Reaching a wanted mean nearest-neighbour distance in MgS (rock salt) by adjusting the strain along [001] under uniaxial stress

For MgS (rock salt), we look for the strain along [001] under uniaxial stress that brings the mean nearest-neighbour distance to 2.5735 Å, allowing a deviation of 0.0020 Å, and we do so by running SevenNet-l3i5 calculations in SevenNet. Here the choice is limited: a run can be performed at -1.5, -1, -0.5 and 0 %, and at no other setting.

We begin at 0 %, where the calculation yields 2.6140 Å. So far the result is too high. Physics tells us that stretching a crystal usually moves its atoms apart, and following that hint we move to -0.5 %, where the value comes out at 2.6009 Å. If we draw a straight line through the last two results, it meets the target at roughly -1.55 %. We therefore run at -1.5 %, the closest setting available, and obtain 2.5748 Å. Since this is within the tolerance of the target, the search ends at this point.